The target is a minimum direct gap of 0.46 eV for Ga5As4P (I-4), with a tolerance of 0.01 eV. The setting varied is biaxial strain in the (001) plane, and each point is calculated with PBE in Quantum ESPRESSO. Only -1.5, -0.75, 0, +0.75 and +1.5 % can be used as settings for the runs.

At 0 %, the first calculation yields 0.42 eV. With the value too low and only one point so far, the next calculation is placed at −0.75 %, which yields 0.46 eV. That matches the target of 0.46 eV within the tolerance, and the search stops here.